# The lattice parameter a of crystals of the CsCl type: a search for a target value

Our question: which of 9 crystals of the CsCl type has a lattice parameter a of 2.90 Å, within 0.04 Å? We calculate the lattice parameter a for one candidate at a time, with BLYP+D3(BJ) in VASP 6.6.1.

The table below lists the mean atomic mass of each candidate. These values are already known.

```
candidate,mean atomic mass (u)
LaIn,127
AlRu,64
TaTe,154
TiCo,53
LiF,13
SnTe,123
PbTe,167
AlCu,45
AlNi,43
```

For crystals of the CsCl type, past results show a trend. When the mean atomic mass is higher, the lattice parameter a is mostly larger as well. We let this guide the search.

1. Our first calculation is for LaIn. It gives 3.91 Å.
2. Above the target, so the next candidate should have a lower mean atomic mass. AlNi, at 43 u, gives 2.84 Å.
3. Fit a straight line to the last two points. The target falls at a mean atomic mass of roughly 48 u. We pick AlCu (45 u), the nearest one left. We get 2.91 Å.

We have found the crystal we were looking for. The search is over.